Finding the biaxial strain in the (0001) plane that gives ZrTiS4 (P-3m1) a target volume per atom

Using GPAW at the PBE+D3(BJ) level, we search for the biaxial strain in the (0001) plane that brings the volume per atom of ZrTiS4 (P-3m1) to 20.3 Å³ within 0.1 Å³. The accessible settings are limited to -2.4, -1.2, 0, +1.2 and +2.4 %.

We start at 0 % and obtain 19.9 Å³. Physical reasoning sets the next step: stretching a crystal usually gives it more volume. As the value is too low, the search continues at +1.2 % and obtains 20.3 Å³. This value is within the tolerance, and the search stops here after two runs.